**Finding the biaxial strain in the (0001) plane that gives Sc3Zn2AlO8 (R-3m) a chosen band gap**

At which biaxial strain in the (0001) plane does the band gap of Sc3Zn2AlO8 (R-3m) reach 3.29 eV, within 0.02 eV? This section answers the question with LDA calculations in CP2K. Before these calculations, the structures had been relaxed with another method, PBEsol. Keep in mind that the settings are fixed in advance. Only -1, 0, +1 and +2 % can be used.

The search begins with a run at +1 %, which gives 3.04 eV. This is too low, and a single run does not show which way to go. So a second run is made at 0 %. It gives 3.18 eV. A straight line through the last two runs reaches the target at about −0.8 %. The nearest available setting is −1 %, which gives 3.29 eV. That is close enough to 3.29 eV, and no further runs are needed.